The question was at which biaxial strain in the (001) plane the density of FeNi (P4/mmm) reached 8.78 g/cm³, within 0.07 g/cm³. I answered it with calculations using PET-OMat-S in UPET 0.3.1. Only the settings -4.5, -3, -1.5 and 0 % were available for runs, so I could not check anything in between.

Starting at 0 %, I got 8.50 g/cm³. Since stretching a crystal usually lowers its density and the current value was too low, the next run went to -1.5 %. That run gave 8.63 g/cm³.

The last two runs, joined by a straight line, pointed to about -3.2 %. The closest setting I could use was -3 %, and it gave 8.96 g/cm³. In the end there was no suitable setting. The target of 8.78 g/cm³ fell between the results of -3 % and -1.5 %, adjacent settings whose values both lay outside the tolerance. The nearer one was -1.5 %, with 8.63 g/cm³, and a linear estimate placed the target near -2.2 %.

The table below lists every run from above, in the order it was made.

```
strain (%)  density (g/cm³)
0                      8.50
-1.5                   8.63
-3                     8.96
```